This section asks one question. What biaxial strain in the (001) plane gives Be2SiSnP4 (I-4) a mean nearest-neighbour distance of 2.258 Å, within 0.001 Å? Runs with r2SCAN in the unnamed plane-wave code settle it. The available settings are 0, +1, +2 and +3 %. No others can be used.

The search begins at 0 %, with a result of 2.230 Å.

The current result is too low. Because stretching a crystal usually moves its atoms apart, the search turned to +1 %, which gave 2.239 Å.

The last two runs define a straight line. It meets the target near +3.1 %. The nearest setting we can use is +3 %, which gives 2.258 Å.

The value falls within the tolerance. The search took three runs in all.

All runs described above are listed here in order.

| strain (%) | mean nearest-neighbour distance (Å) |
|---|---|
| 0 | 2.230 |
| 1 | 2.239 |
| 3 | 2.258 |